For GeSnO2 (P4/nmm), the biaxial strain in the (001) plane giving a mean nearest-neighbour distance of 2.1798 Å within 0.0010 Å is located with rev-vdW-DF2 calculations in Quantum ESPRESSO 7.5. Calculations are available only at -0.8, 0, +0.8 and +1.6 %.

At 0 %, the first run yields 2.1653 Å. The current value is too low, and stretching a crystal usually moves its atoms apart. Accordingly, +1.6 % is tried next and yields 2.1802 Å.

The target of 2.1798 Å is thus met within tolerance, after two runs. By interpolation, the value would be exactly 2.1798 Å at about +1.557 %.